Target maximum gap near the Fermi level: candidates among point defects in crystals that contain cobalt

We search 11 point defects in crystals that contain cobalt for a maximum gap near the Fermi level of 0.353 eV, allowing 0.030 eV. The maximum gap near the Fermi level of each candidate is computed separately with PBEsol in VASP 6.6.1. Below is the change in volume per atom of each candidate, as obtained in earlier calculations.

```
candidate,crystal structure,defect,change in volume (%)
HfCoBi,half-Heusler,"Ru-doped, cell of 24 atoms",1.760
Co3O4,Fd-3m,"Mg-doped, cell of 28 atoms",0.993
VCoNiSi3,R3m,"Ta-doped, cell of 24 atoms",1.796
Hf2CoAuSn2,R3m,"Ni-doped, cell of 24 atoms",0.208
ZnCo2S4,spinel,"Ti-doped, cell of 28 atoms",1.709
Al2CoO4,spinel,"Mn-doped, cell of 28 atoms",0.900
NaYCo4O8,F-43m,"Mn-doped, cell of 28 atoms",0.841
ZrCoSb,half-Heusler,"Si-doped, cell of 24 atoms",-1.464
MgCo2S4,spinel,"As-doped, cell of 28 atoms",0.987
CoSbS,P2_13,"Cl-doped, cell of 24 atoms",1.116
Nb4Co4Sn3Pb,P-43m,"As-doped, cell of 24 atoms",-1.507
```

Earlier results for point defects in crystals that contain cobalt show that those with a larger change in volume per atom mostly have a smaller maximum gap near the Fermi level. This guides the choice of candidates.

Starting with Ni-doped Hf2CoAuSn2, we obtain 0.658 eV. This is too high, so the next candidate has a larger change in volume per atom: Ru-doped HfCoBi, with 1.760 %. It gives 0.718 eV. Contrary to the rule of thumb, the result for Ru-doped HfCoBi is further from the target. So the change in volume per atom does not fully determine the outcome. The search goes on. Since the value is above the target, we turn to Ta-doped VCoNiSi3, with a larger change in volume per atom of 1.796 %. It returns 0.353 eV. With 0.353 eV, Ta-doped VCoNiSi3 reaches the target of 0.353 eV after three runs.